Among 8 crystals that contain gallium, a minimum direct gap of 0.4 eV (tolerance 0.1 eV) is sought. Each candidate is calculated in turn with PBE using GPAW.

From earlier calculations, the formation energy values are as follows.

| candidate | formation energy (eV/atom) |
|---|---|
| Cs2GaAgCl6 (P-3m1) | -1.4109 |
| AlGaCO (P6_3mc) | -0.7334 |
| Al3Ga2Sb2As3 (Cm) | -0.2917 |
| GaAlAs2 (C222) | -0.4143 |
| Al2Ga2AsP3 (Fmm2) | -0.4922 |
| Ga2Te3 (Cc) | -0.3232 |
| Na2LiGa3Se3S3 (P31m) | -0.7800 |
| AlGaSbAs (Cm) | -0.2811 |

Trend from earlier results, limited to crystals that contain gallium: higher formation energy, mostly smaller minimum direct gap. Candidates are picked accordingly. The first candidate is Ga2Te3, with a calculated minimum direct gap of 0.7 eV. The result exceeds the target. Next is a crystal with a higher formation energy, AlGaSbAs (-0.2811 eV/atom), which gives 0.4 eV. This is the crystal that was looked for, after two runs.